SrCu2N2 (P2/m): finding the biaxial strain in the (010) plane that gives the wanted density

I wanted the biaxial strain in the (010) plane at which SrCu2N2 (P2/m) has a density of 6.018 g/cm³, to within 0.010 g/cm³. To find it, I ran PBEsol in VASP 6.6.1. Runs are possible at -1.5, -0.75, 0, +0.75 and +1.5 % and at no other settings.

At +1.5 % the result is 5.766 g/cm³. The result so far is too low. Since stretching a crystal usually lowers its density, I moved to +0.75 %, which gives 5.830 g/cm³. Drawing a straight line through the last two results puts the target near -1.45 %. So next is -1.5 %, giving 6.021 g/cm³. The target of 6.018 g/cm³ is met within the tolerance, and the search stops.